Search among 13 crystals that contain selenium for a density of 6.031 g/cm³, within 0.100 g/cm³. Each candidate is calculated separately with PET-OMat-S, using UPET.

The mean atomic mass is already known for each candidate and is listed below.

| candidate | structure | mean atomic mass (u) |
|---|---|---|
| Mg2ZnCdSe4 | P3m1 | 67.8 |
| ScInGeSe4 | I-4m2 | 78.3 |
| NaBiSe2 | Imma | 97.5 |
| Cd4Se3S | Cm | 89.8 |
| Zn3SeS2 | Imm2 | 56.5 |
| Mg2ZnTeSe2 | P-3m1 | 66.6 |
| AlSe | Pnnm | 53.0 |
| ZnCdSe2 | Pmc2_1 | 83.9 |
| Mg5SeS4 | R3m | 32.9 |
| MnNiTeSe | P3m1 | 80.1 |
| Cd2Hg2Te3Se | P3m1 | 136.0 |
| Mg2Cd2Te3Se | C2 | 91.9 |
| Al2Se3 | P6_1 | 58.2 |

Among crystals that contain selenium, a higher mean atomic mass has mostly gone with a higher density in earlier results. The search uses this as a guide.

First candidate: Cd2Hg2Te3Se, with 6.429 g/cm³. Since the value exceeds the target, we move to a lower mean atomic mass and take NaBiSe2, whose mean atomic mass is 97.5 u. The result is 6.002 g/cm³. This crystal meets the target 6.031 g/cm³ within the tolerance, so it is the one sought. The search ends after two runs.